Targeting a prescribed mean nearest-neighbour distance of NbB2 (P6/mmm) via the biaxial strain in the (0001) plane

We determine the biaxial strain in the (0001) plane at which the mean nearest-neighbour distance of NbB2 (P6/mmm) reaches 1.971 Å within 0.003 Å, using PBEsol calculations in VASP 6.6.1. Calculations are available only at the following settings: -2.4, -1.2, 0, +1.2 and +2.4 %.

Starting at 0 %, the calculation returns 2.001 Å. The current value is too high. Since stretching a crystal usually moves its atoms apart, the next run uses -1.2 % and gives 1.985 Å. From a straight line through the last two runs, the target lies at about -2.3 %. The run at -2.4 %, the closest available setting, gives 1.970 Å. The target of 1.971 Å is thus reached within tolerance after three runs.

The runs, in chronological order, are summarized in the following table.

| strain (%) | mean nearest-neighbour distance (Å) |
|---|---|
| 0 | 2.001 |
| -1.2 | 1.985 |
| -2.4 | 1.970 |